CdTe (wurtzite): the pressure that gives a chosen density

The question here is the pressure at which the density of CdTe (wurtzite) comes to 6.232 g/cm³, within 0.030 g/cm³. It is answered by calculations with r2SCAN in GPAW 26.7.0. Calculations can be done at 0, 1.5, 3, 4.5 and 6 GPa and at no other setting.

At 0 GPa, the first run gives 5.697 g/cm³. It is known that pressure raises the density. With the current value too low, the search continues at 1.5 GPa, which yields 5.894 g/cm³. A straight line through the last two runs reaches the target at about 4.1 GPa. The nearest setting available is 4.5 GPa, which gives 6.232 g/cm³. This is within the tolerance, and the search ends.